A crystal with a substitution energy of 3.9 eV, within 0.2 eV, was searched for among 11 chlorine-doped crystals. To this end, the substitution energy was computed with UPET 0.3.1, using PET-OMat-S, for one candidate at a time. The distance to the site's neighbours of each candidate, as known from earlier calculations, is listed in the following table.

| candidate | crystal structure | defect | mean distance to neighbours (Å) |
|---|---|---|---|
| MgCd2SeS2 | Cm | Cl-doped, −2.4% biaxial strain in the (11-20) plane, cell of 24 atoms | 2.74 |
| Re3MoTe4S4 | R3m | Cl-doped, cell of 24 atoms | 2.43 |
| Ca2Si3C | R32 | Cl-doped, cell of 24 atoms | 2.61 |
| Ge4TeSe2S | R3m | Cl-doped, cell of 32 atoms | 2.88 |
| Ag2HgGeTe3S | Cm | Cl-doped, cell of 32 atoms | 3.09 |
| WB2 | P6_3/mmc | Cl-doped, cell of 48 atoms | 2.28 |
| Cs2SnI4Br2 | I4/mmm | Cl-doped, cell of 36 atoms | 2.50 |
| MgZnCd2S2O2 | Amm2 | Cl-doped, cell of 32 atoms | 2.44 |
| Zr3Hf2S10 | – | Cl-doped, sheet, cell of 30 atoms | 2.72 |
| CaS | R-3m | Cl-doped, +1.2% biaxial strain in the (111) plane, cell of 32 atoms | 2.97 |
| Ti3CrN4 | P4/mmm | Cl-doped, cell of 32 atoms | 2.39 |

Candidates were selected with the help of earlier results for chlorine-doped crystals, which show that a larger distance to the site's neighbours mostly coincides with a lower substitution energy.

For Cl-doped MgZnCd2S2O2, the first candidate, the substitution energy was calculated as -0.1 eV. The result lay below the target. Accordingly, a candidate with a smaller distance to the site's neighbours was selected, namely Cl-doped Ti3CrN4 (2.39 Å), which gave 3.9 eV. This crystal matches the target of 3.9 eV within the tolerance and was accordingly taken as the result of the search.